Matching a desired elastic constant C12 within a set of crystals of space group R3m

Here we search 9 crystals of space group R3m for one with an elastic constant C12 of 44.6 GPa, accepting a deviation of 1.0 GPa. The calculations, made one candidate at a time, use PET-OMat-S in UPET. Before we begin, it is helpful to see the volume per atom of each candidate. The values in the table come from earlier calculations.

```
candidate    volume per atom (Å³)
Al4CoAs4Se                   23.1
AlGa4Sb3As2                  27.6
Si5Ge3Sn3C5                  16.6
HfFe2MoSb2                   17.8
InAg2BiSb2                   27.5
AgAuI2                       35.5
InAgSeS                      21.7
Al3In2SbAs4                  27.2
NiAgAsI                      22.4
```

It helps to know a trend seen in earlier results for crystals of space group R3m: a larger volume per atom usually comes with a lower elastic constant C12. We rely on this trend when picking candidates. A first calculation is made for HfFe2MoSb2. The result is 85.4 GPa. This is too high, so we next choose a crystal with a larger volume per atom: AlGa4Sb3As2, whose volume per atom is 27.6 Å³. It gives 29.6 GPa. A linear estimate from the last two results suggests a volume per atom of roughly 25.0 Å³. Among those left, Al4CoAs4Se is the nearest, at 23.1 Å³. Its result is 44.0 GPa. This crystal meets the target within the tolerance, which concludes the search.